At what strain along [010] under uniaxial stress does the volume per atom of Na6SbPTe8 (Amm2) reach 32.04 Å³ within 0.01 Å³? Runs with PBE in VASP 6.6.1 settle this. Calculations are available only at 0, +0.5, +1 and +1.5 %, so the answer must be chosen from these settings.

The first run, at +0.5 %, gives 31.96 Å³.

It is known that stretching a crystal usually gives it more volume. The present value is too low, so the search moves to +1 % and obtains 31.99 Å³.

A linear estimate places the target at about +1.83 %. At +1.5 %, the nearest available setting, the result is 32.04 Å³.

The target of 32.04 Å³ is thereby reached within the tolerance, after three runs in total.

The table that follows gives each run in turn, from first to last.

| strain (%) | volume per atom (Å³) |
|---|---|
| 0.5 | 31.96 |
| 1 | 31.99 |
| 1.5 | 32.04 |